Which of these 11 crystals of space group Pm-3m has a bulk modulus of 98 GPa, give or take 3 GPa? We work through them one by one with PBE runs in SIESTA 5.4.2. For a start, here is the mean nearest-neighbour distance of each candidate from earlier calculations.

| candidate | mean nearest-neighbour distance (Å) |
|---|---|
| SiPb3O | 2.7292 |
| Mg3GaP | 2.6550 |
| K4H3Br | 3.0860 |
| RbK3H4 | 2.9031 |
| Mg3GaN | 2.3444 |
| Na4Br3F | 2.9168 |
| Mg3ZnO4 | 2.1471 |
| La3InC | 2.8514 |
| Mg3GaAs | 2.7336 |
| Sc3TlC | 2.4695 |
| Sc3AlC | 2.4448 |

Among crystals of space group Pm-3m, a larger mean nearest-neighbour distance mostly goes with a lower bulk modulus in earlier results. We use that to guide the choice.

The first run is Mg3ZnO4, giving 162 GPa. The last result is above the target, so the search moves to a larger mean nearest-neighbour distance. Sc3TlC, with 2.4695 Å, gives 98 GPa. That settles it: this is the crystal we were looking for.